At which biaxial strain in the (010) plane does the strain normal to the plane of Si9Ge7 (Pm) reach -0.503 %, within 0.100 %? We answer this with PET-OMat-S calculations in UPET 0.3.1. Only -2.4, -1.2, +1.2 and +2.4 % are available as settings for the runs.

We start at -2.4 % and get 1.280 %.

The current value is too high. Physics tells us that a crystal that is stretched in a plane usually gets thinner across it. On that basis we pick +1.2 % next and get -0.474 %. This meets the target of -0.503 % within the tolerance, which ends the search after two runs.